Which pressure brings the lattice parameter c of MgZn5O6 (R3) to 15.30 Å, within 0.02 Å? Rigid-ion Morse calculations in LAMMPS are made at several settings to find out. Runs are available only at 0, 2, 4 and 6 GPa.

A first calculation at 2 GPa yields 15.18 Å. So far the value was too low. The next setting, 0 GPa, lies on the side indicated by the fact that pressure usually shortens the lattice parameters. Its result was 15.29 Å. This is within the tolerance. The search ends after two runs.